The strain along [001] under uniaxial stress at which MnFe2Ni3 (Pmma) reaches a target density

At which strain along [001] under uniaxial stress does the density of MnFe2Ni3 (Pmma) reach 8.223 g/cm³, within 0.004 g/cm³? MEAM calculations in LAMMPS 22 Jul 2025 answer this. Runs are possible at -1.5, -0.75, 0, +0.75 and +1.5 %, and at no other setting.

A first run at 0 % returns 8.201 g/cm³. We know that stretching a crystal usually lowers its density. With the current value too low, this points to -1.5 %, which yields 8.240 g/cm³. The last two runs, joined by a straight line, reach the target near -0.85 %. The run at -0.75 %, the nearest setting, returns 8.221 g/cm³. The result meets the target 8.223 g/cm³ within the tolerance, and we stop here after three runs.